Which biaxial strain in the (10-10) plane brings the density of Ta4MoC5 (R-3m) to 13.086 g/cm³? We accept results within 0.010 g/cm³. Each run is done with the chgnet package at the CHGNet 0.3.0 level. Only the settings -1.5, -0.75, 0, +0.75 and +1.5 % are available for runs.

We start at -1.5 %. The result is 13.265 g/cm³. So far the result is too high. From physics, stretching a crystal usually lowers its density. The next setting is chosen on the side this points to. -0.75 % gives 13.210 g/cm³. A straight line through the last two runs reaches the target at about +0.94 %. The nearest available setting is +0.75 %, which gives 13.087 g/cm³. That is within the tolerance of the target. The search ends here.